### Identification among crystals that contain hafnium of a crystal with a given formation energy

The question addressed here is which of 12 crystals that contain hafnium reaches a formation energy of -2.940 eV/atom, with a tolerance of 0.100 eV/atom. It is answered by calculating the formation energy with PBEsol in GPAW, candidate by candidate.

The mean atomic mass of each candidate is already known and is listed below.

```
candidate      structure  mean atomic mass (u)
ZrHf2GeO8           Amm2                  54.1
Ca3Zr2HfO9          Cmmm                  41.7
Hf2SiGeTe8          Pmmm                 123.2
SrHf2PbO6         P4/nbm                  74.8
Hf4Ni4GeSn3        P-43m                 114.8
Hf5CoSn3        P6_3/mcm                 145.3
ZrHfCN               R3m                  73.9
Hf2S            P6_3/mmc                 129.7
HfNi2        cubic Laves                  98.6
Ba2HfTiSe6         P-3m1                  97.5
Hf3SnS8            I-42m                  75.9
HfTaSi              Pnma                 129.2
```

The search is guided by earlier results for crystals that contain hafnium: in these, a higher mean atomic mass is mostly accompanied by a higher formation energy.

The search begins with Hf5CoSn3, for which the calculated formation energy is -0.473 eV/atom. That is too high, so the next candidate has a lower mean atomic mass: ZrHfCN, at 73.9 u. It gives -1.502 eV/atom. Too high, so Ca3Zr2HfO9 is tried next, with a lower mean atomic mass of 41.7 u. Its result is -3.232 eV/atom. From the last two results, a linear estimate suggests a mean atomic mass of about 47.1 u. The nearest candidate still available is ZrHf2GeO8, with a mean atomic mass of 54.1 u. It returns -2.965 eV/atom. The result is within the tolerance, and the search ends with this crystal.